**Finding the biaxial strain in the (0001) plane that gives HgGeO3 (R32) a chosen density**

The question now is at which biaxial strain in the (0001) plane the density of HgGeO3 (R32) reaches 9.368 g/cm³, to within 0.020 g/cm³. I answer it with PBEsol calculations in GPAW. Runs are possible at -3, -2, -1 and 0 %, and at no other settings.

I begin at -1 %, which gives 9.175 g/cm³. The value so far is too low. Since stretching a crystal usually lowers its density, I move to -3 %, which gives 9.372 g/cm³.

The result lies within the tolerance of the target, so I am done after two runs. Interpolating between the runs, I would expect exactly 9.368 g/cm³ at about -2.96 %.